Target density for Ba2Sc4ZrHfO12 (Pm): scan of pressure

Calculations with PBEsol in Quantum ESPRESSO 7.5 determine the pressure that brings the density of Ba2Sc4ZrHfO12 (Pm) to 6.092 g/cm³ within 0.030 g/cm³. Of all settings, only 0, 4, 8 and 16 GPa can be used for runs.

At 4 GPa: 6.235 g/cm³. As pressure raises the density, a value that is too high points to 0 GPa. That run gives 6.093 g/cm³. The search is complete after two runs, as this result lies within tolerance.